A search over biaxial strain in the (11-20) plane for the wanted density of Cd5HgTe3S3 (P3m1)

Here is the question. At which biaxial strain in the (11-20) plane does the density of Cd5HgTe3S3 (P3m1) reach 5.57 g/cm³, within 0.01 g/cm³? We answer it with PBE calculations in VASP. Nothing between the listed points is computed. The available settings are -1, 0, +1 and +2 %.

At +2 %, the first run gives 5.41 g/cm³. Right now we are too low. From physics, stretching a crystal usually lowers its density. So the next run should use +1 %. That run gives 5.46 g/cm³. Use the last two points for a linear estimate. That gives about -1.2 %. The available setting nearest to it is -1 %, with 5.57 g/cm³. That is close enough to the target. The search took three runs.